Selection of crystals that contain germanium by density

The aim was to find which of 12 crystals that contain germanium had a density of 4.48 g/cm³, within 0.20 g/cm³. The density was calculated for one candidate at a time with PBE in the unnamed plane-wave code. The mean atomic mass of every candidate was already known and is listed below.

| candidate | mean atomic mass (u) |
|---|---|
| NbGaGe2 (P6_3mc) | 77 |
| Ni7IrSi6Ge2 (Pm) | 57 |
| MgGeP2 (Pna2_1) | 40 |
| SiGe3 (Cm) | 61 |
| NiPdSiGe (Pm) | 66 |
| SiGe2SnO8 (Pmmm) | 35 |
| ZrTiGe (Cmcm) | 71 |
| VGaGe2 (P6_3mc) | 66 |
| Si4GeC3 (P-43m) | 28 |
| Ti3Mo3SiGe2 (P-62m) | 67 |
| ZrHfSiGeO8 (I-4) | 42 |
| Cu2GeS3 (Cc) | 49 |

In earlier results for crystals that contain germanium, those with a higher mean atomic mass mostly also had a higher density, and this trend guided the search.

First, Si4GeC3 was calculated, giving 3.57 g/cm³. Since the value was too low, MgGeP2 was calculated next, as its mean atomic mass of 40 u was higher. The result was 2.91 g/cm³. The result for MgGeP2 moved away from the target, against the rule of thumb, so the mean atomic mass was not all that mattered. The search continued. Being too low, this pointed to a crystal with a higher mean atomic mass. The choice was Ni7IrSi6Ge2, with 57 u, and it gave 7.37 g/cm³. A straight line through the last two results put the target at a mean atomic mass of about 46 u. Of the crystals left, Cu2GeS3 came nearest (49 u), and it gave 4.34 g/cm³. The search ended here, since this crystal was the one being looked for.